# Choice of biaxial strain in the (0001) plane for a required volume per atom in CsRe2BiO8 (P-3m1)

The volume per atom of CsRe2BiO8 (P-3m1) depends on the biaxial strain in the (0001) plane. Target: 21.38 Å³, tolerance 0.05 Å³. Each run is a PBEsol calculation in VASP 6.6.1. The run grid is fixed at -3, -1.5, 0, +1.5 and +3 %. Points between these settings cannot be run.

At +3 %, the first calculation gives 22.34 Å³. The value so far is too high. Since stretching a crystal usually gives it more volume, the next setting is +1.5 %. It gives 22.05 Å³. By a straight line through the last two results, the target lies at about -2.0 %. Closest setting: -1.5 %. It gives 21.51 Å³. Right direction, too small a step. We go on to -3 %. Result: 21.26 Å³. No available setting hits the target. 21.38 Å³ lies between the results of the adjacent settings -3 % and -1.5 %, and both are outside the tolerance. The nearer one is -3 %, at 21.26 Å³. A linear estimate places the target at about -2.3 %.